At what pressure does the volume per atom of Ti8Si5Ge3 (Cm) come to 15.025 Å³, within 0.040 Å³? To answer this, we carried out MACE-MPA-0 calculations with MACE 0.3.16. The setting can take only the values 0, 2, 4 and 8 GPa, and no other values were available for the calculations.

The first run, at 0 GPa, gives 15.266 Å³. At this point the value is too high. It is known that pressure lowers the volume per atom. Following this, we chose 4 GPa, which gives 14.854 Å³. Fitting a straight line to the last two points gives an estimate of about 2.3 GPa. The next run is at the nearest available setting, 2 GPa, and gives 15.052 Å³. That result lies within the tolerance, so the search stops after three runs.